Calculations with G0W0@PBE, done in VASP, are used to find the strain along [001] under uniaxial stress at which the band gap of MgS (rock salt) comes to 4.10 eV, within a tolerance of 0.01 eV. Before these calculations, all structures were relaxed with PBEsol. For reference, the available settings are 0, +1, +2 and +3 %, and no others.

The first run, at 0 %, gives 4.24 eV. A value above the target at the outermost setting leaves settings on one side only. The next, +2 %, yields 4.10 eV. That is close enough to the target of 4.10 eV, and the search stops here.